Dependence of the density of Si3N4 (P31c) on the biaxial strain in the (0001) plane

The aim is to find the biaxial strain in the (0001) plane at which the density of Si3N4 (P31c) reaches 3.219 g/cm³, within 0.007 g/cm³. Calculations with PET-OMAD-S in UPET are used to answer this. Calculations are available only at the settings -1.5, -0.75, 0, +0.75 and +1.5 %.

The search begins at 0 %, where the result is 3.157 g/cm³. It is established that stretching a crystal usually lowers its density. Since the value so far is too low, the search moved to -1.5 %, where the calculation gave 3.223 g/cm³. That result is within the tolerance, and the search is complete after two runs.